The aim is a crystal with a band gap of 3.6 eV, within 0.1 eV, chosen from 16 crystals that contain zinc. Candidates are calculated one by one with r2SCAN in VASP 6.6.1. For the structures I relied on a prior relaxation with LDA, a separate method from the one behind these numbers.

What I have to start with is the mean atomic mass of each candidate, listed below.

| candidate | structure | mean atomic mass (u) |
|---|---|---|
| MgZnO2 | C2/m | 30 |
| ZnCd2SeS2 | Cm | 72 |
| Li3Zn2SbO6 | C2/m | 31 |
| ZnPb2SeS2 | Cm | 104 |
| ZnHgO2 | R3m | 74 |
| MgZn4S5 | R3m | 45 |
| MgZnSi2O6 | R3 | 24 |
| Zn4Si3GeSb8 | P-4 | 87 |
| Mg3Zn4CdS8 | Pm | 44 |
| Zn3HgSe4 | P-43m | 89 |
| SrZn2Ag2 | I4/mmm | 87 |
| La2ZnGaAg4 | R-3m | 106 |
| ZnGeP2 | I-42d | 50 |
| MgZnO2 | R-3m | 30 |
| MgZn2CdO4 | Pm | 41 |
| Mg3ZnO4 | P4/mmm | 25 |

Within crystals that contain zinc, earlier results point to a trend: the mean atomic mass and the band gap mostly move in opposite directions. I choose the next candidate with this in mind. For ZnHgO2, the first candidate, I find 0.0 eV. The value falls short, so I look for a lower mean atomic mass and pick MgZnSi2O6, at 24 u. Its result is 5.7 eV. From a linear estimate based on the last two results, the target should lie near a mean atomic mass of 42 u. The closest remaining candidate is MgZn2CdO4 (41 u). It gives 1.2 eV. A linear estimate from the last two runs gives a mean atomic mass of about 32 u. The closest candidate still available is Li3Zn2SbO6, at 31 u, and it comes out at 3.4 eV. The result is too low. The next candidate should have a lower mean atomic mass, so I take Mg3ZnO4, with 25 u, and obtain 3.5 eV. This is close enough to the target of 3.6 eV, so I stop here with this crystal after five runs.